The aim is a volume per atom of 27.334 Å³ for SiSn (wurtzite), with a tolerance of 0.050 Å³. The required biaxial strain in the (0001) plane is located by a series of AM05 calculations in ABINIT. The settings considered here are restricted to 0, +0.75, +1.5 and +2.25 %.

An initial run is made at 0 % and results in 26.996 Å³. It is known that stretching a crystal usually gives it more volume. With the current value too low, the calculation was therefore repeated at +1.5 %, which yielded 27.648 Å³.

A straight line through the last two runs reaches the target at about +0.78 %. The nearest available setting, +0.75 %, gives 27.327 Å³. With this value, the target of 27.334 Å³ is met within the tolerance, so the search was ended after three runs.